Finding the pressure at which MoC (P6_3/mmc) reaches a wanted mean nearest-neighbour distance

I search for the pressure at which the mean nearest-neighbour distance of MoC (P6_3/mmc) comes to 2.1704 Å, accepting a deviation of 0.0010 Å. Each run is an r2SCAN calculation in the unnamed plane-wave code. Runs are only possible at 0, 4, 8 and 12 GPa.

My first calculation is at 0 GPa, and the result is 2.1928 Å.

8 GPa is the next setting I try, because the value is too high and pressure usually brings the atoms closer together. It yields 2.1777 Å.

A straight line through the last two runs reaches the target at about 11.9 GPa. The nearest available setting is 12 GPa, which gives 2.1706 Å.

The result lies within the tolerance, and I end the search.